## Search for the biaxial strain in the (100) plane that gives HfTa3NbC5 (I4mm) a target strain normal to the plane

At which biaxial strain in the (100) plane does HfTa3NbC5 (I4mm) have a strain normal to the plane of -0.553 %? A deviation of up to 0.100 % is accepted. The search uses SevenNet-l3i5 calculations run in SevenNet. Runs are possible only at the following settings: -1.5, -0.75, +0.75 and +1.5 %.

Run 1: +1.5 %. Result: -1.138 %. The last result was too low. It follows from physics that a crystal that is stretched in a plane usually gets thinner across it. The search accordingly proceeds to -0.75 %. The run gives 0.590 %.

A straight line through the last two runs reaches the target at about +0.74 %. The nearest available setting is +0.75 %. It gives -0.576 %. The target of -0.553 % is met within the tolerance. The search stops here.